SiO2 (P6_222): band gap controlled by biaxial strain in the (10-10) plane

For SiO2 (P6_222), the biaxial strain in the (10-10) plane is sought at which the band gap equals 7.325 eV within 0.010 eV. All runs use HSE06@PBE in GPAW. All structures were first relaxed with r2SCAN. Calculations are available only at the following settings: -1.2, 0, +1.2 and +2.4 %.

Starting at 0 % yields 7.530 eV. Too high, and with only one point the trend is unknown. A run at -1.2 % gives 7.561 eV. Going the other way, to +1.2 %, gives 7.450 eV. The last step went the right way but not far enough, so the next run goes further, to +2.4 %. It gives 7.330 eV. That result meets the target of 7.325 eV within the tolerance, so no further runs are needed.

The table below gives every run in the sequence in which it was performed.

| strain (%) | band gap (eV) |
|---|---|
| 0 | 7.530 |
| -1.2 | 7.561 |
| 1.2 | 7.450 |
| 2.4 | 7.330 |